Among 12 crystals of space group P-3m1 that contain bromine, a crystal with a formation energy of -1.37 eV/atom, within 0.04 eV/atom, was sought. Candidates were calculated one after another with PBE in VASP 6.6.1.

Earlier calculations had provided the volume per atom for every candidate. These values are given in the following table.

| candidate | volume per atom (Å³) |
|---|---|
| K3IBr2 | 40.494 |
| Cs2TiWBr6 | 32.627 |
| CsTlBr2 | 44.303 |
| Rb3I2Br | 49.261 |
| MgZn2Br6 | 32.483 |
| Na3I2Br | 32.105 |
| KTlBr2 | 38.437 |
| Cs2RbSn3Br9 | 40.734 |
| KAuBr2 | 30.375 |
| MgCd2Br6 | 31.187 |
| Al2GaBr9 | 33.676 |
| Ag3IBr2 | 26.307 |

Among crystals of space group P-3m1 that contain bromine, earlier results had shown that a larger volume per atom was mostly accompanied by a lower formation energy. I used this to choose the next candidate. First, MgZn2Br6 was calculated, with a result of -0.91 eV/atom. The result was too high. A candidate with a larger volume per atom was therefore chosen, K3IBr2 at 40.494 Å³, and it gave -1.75 eV/atom. A straight line through the last two results gave about 36.870 Å³ for the volume per atom at the target. The candidate left closest to this was KTlBr2, at 38.437 Å³, and it gave -1.37 eV/atom. With this result the crystal being looked for had been found, after three runs.